Runs with PET-OMAD-S in UPET are used to find the biaxial strain in the (0001) plane at which HfTiSi2C4 (P3m1) has a strain normal to the plane of 1.7 %, to within 0.2 %. Calculations are available only at the following settings: -3, -1.5, +1.5 and +3 %.

A first calculation at +1.5 % gives -1.0 %. It is known that a crystal that is stretched in a plane usually gets thinner across it. With the current value too low, the next run therefore uses -3 % and returns 1.8 %. This value is acceptable, being within the tolerance, and the search concludes with two runs in all.